# Finding the pressure that gives LaAlO3 (cubic perovskite) the volume per atom I want

To find the pressure at which LaAlO3 (cubic perovskite) has a volume per atom of 11.10 Å³ (within 0.01 Å³), I ran a series of PBE calculations with the unnamed code. Runs are only possible at -2, -1, 0, 1.8, 4.2, 9, 18, 30, 45 and 60 GPa, so the answer has to come from one of those settings.

At 0 GPa, the first result is 11.08 Å³.

Because pressure lowers the volume per atom, a result that is too low points toward -1 GPa. Running that setting gives 11.14 Å³.

No available setting hits the target. The neighbouring settings -1 GPa and 0 GPa bracket 11.10 Å³, yet both miss it by more than the tolerance, with 0 GPa coming closest at 11.08 Å³. Interpolating linearly between them puts the target at roughly -0.3 GPa.